**Dependence of the lattice parameter a of LaCuO2 (R-3m) on pressure**

For LaCuO2 (R-3m), the pressure is varied until the lattice parameter a is within 0.01 Å of 3.85 Å. All runs use r2SCAN in VASP. Runs exist for 0, 4, 8 and 16 GPa only. Other settings are not covered.

The first run, at 4 GPa, gives 3.79 Å. The current value is too low. Since pressure usually shortens the lattice parameters, the next setting is 0 GPa, which gives 3.85 Å. The result matches 3.85 Å within the tolerance. The search ends after two runs.